For SiO2 (I-4), which biaxial strain in the (110) plane gives a minimum direct gap of 5.707 eV, within 0.010 eV? Each run is a PBE calculation in ABINIT. Only the following settings are available: -1.5, -0.75, 0, +0.75 and +1.5 %.

Start at +0.75 %. Result: 5.568 eV. Too low. A single run cannot tell which way to go. The next run is at 0 %: 5.618 eV. A straight line through the last two runs reaches the target at about -1.33 %. The nearest available setting is -1.5 %. It gives 5.709 eV. This lies within the tolerance. The search ends.